For Re3B (Cmcm), we need the pressure at which its mean nearest-neighbour distance comes to 2.211 Å within 0.001 Å. We find it with WC runs in SIESTA. Runs can only be done at 0, 4, 8 and 12 GPa.

First, at 0 GPa: 2.224 Å. It is known that pressure usually brings the atoms closer together. As the current value is too high, the search moves to 4 GPa and obtains 2.217 Å.

From a straight line through the two latest results, the target should lie near 7.4 GPa. The closest setting, 8 GPa, gives 2.211 Å. The target of 2.211 Å is thus met within the tolerance after three runs.